**A target surface energy among films that contain molybdenum**

This search looks through 10 films that contain molybdenum for a surface energy of 3.08 J/m², within 0.06 J/m². I ran PET-OMAD-S calculations in UPET 0.3.1 for one candidate after another.

For each candidate, the mean nearest-neighbour distance from earlier calculations is as follows.

```
candidate        crystal structure    film  mean nearest-neighbour distance (Å)
MoN(10-10)                P6_3/mmc   9.8 Å                               2.1101
Ag2Mo3(100)                   C2/m   6.8 Å                               2.5046
HfMoN2(100)                   Pnnm   5.0 Å                               2.0996
Ta2WMo2(100)                  C2/m  19.4 Å                               2.6731
MoSiO4(100)                   Cmmm   6.3 Å                               1.8019
IrMoO5(110)                   Amm2   4.1 Å                               1.8196
MoGe2(001)                  I4/mmm   4.1 Å                               2.6272
WMo3Si8(010)                  Immm   7.9 Å                               2.5407
AlCu2Mo(110)                P4/mmm   3.9 Å                               2.4815
HfTiMo2Si4(100)               C2/m   6.3 Å                               2.4333
```

To choose among the candidates, I rely on earlier results for films that contain molybdenum, which show that those with a larger mean nearest-neighbour distance mostly have a higher surface energy.

1. I started with MoN(10-10) and obtained 1.81 J/m².
2. Since the value falls short of the target, I took MoGe2(001), whose mean nearest-neighbour distance is larger at 2.6272 Å. The result was 1.63 J/m².
3. For MoGe2(001) the value moved the wrong way, so the mean nearest-neighbour distance is only a rough guide. The search continued. To bring the value up, I picked Ta2WMo2(100), with a larger mean nearest-neighbour distance (2.6731 Å), and got 3.11 J/m².

This is the crystal the search was meant to find, and no further candidates need checking.